# Searching crystals that contain iron for a given density

Using PBEsol calculations in GPAW 26.7.0, one crystal at a time, we look among 11 crystals that contain iron for a density of 10.43 g/cm³, within 0.30 g/cm³.

Each candidate is listed below together with its mean atomic mass, which is known beforehand.

```
candidate           mean atomic mass (u)
Fe6PdPt (P4/mmm)                   79.57
MnFePt2 (Pmmm)                    125.24
Fe9Ni2Pt (P4/mmm)                  67.92
CaZrFe4 (F-43m)                    59.11
GaFe (CsCl type)                   62.78
MnFeCoPt (Pmm2)                    91.20
Fe5Co3Pd2 (P4/mmm)                 66.89
Ta2FeRu (P4/mmm)                  129.70
Ba2FeMoO6 (Fm-3m)                  52.24
FeSi (NiAs type)                   41.97
K2FeAgF6 (Fm-3m)                   35.59
```

Earlier results for crystals that contain iron show that those with a higher mean atomic mass mostly have a higher density, and we use this to guide the choice among the candidates. The search opens with FeSi, whose density is 6.29 g/cm³. We are below the target and therefore move to a higher mean atomic mass. For Fe9Ni2Pt, at 67.92 u, we find 9.66 g/cm³. If the last two results are joined by a straight line, the target falls at a mean atomic mass of about 73.85 u. The remaining candidate closest to this is Fe6PdPt, with 79.57 u, and we find 10.57 g/cm³. This is the crystal we were looking for, and it took three runs to find it.